Using LAMMPS 22 Jul 2025 with rigid-ion Morse, we search for the pressure at which MgGeO3 (C2/c) has a lattice parameter c of 5.2087 Å, to within 0.0050 Å. Runs can be done at 0, 1.5, 3, 4.5 and 6 GPa, but not at any setting in between or beyond.

The first run, at 0 GPa, gives 5.2776 Å.

So far the value is too high. Since pressure usually shortens the lattice parameters, the next setting to try is 1.5 GPa, which gives 5.2180 Å.

Still short of the target in the same direction, we continue to 3 GPa, which gives 5.1927 Å.

None of the available settings works. The target of 5.2087 Å falls between the results for the neighbours 1.5 GPa and 3 GPa, and both miss by more than the tolerance. Of the two, 1.5 GPa comes closest with 5.2180 Å. A straight line between the results suggests about 2.1 GPa.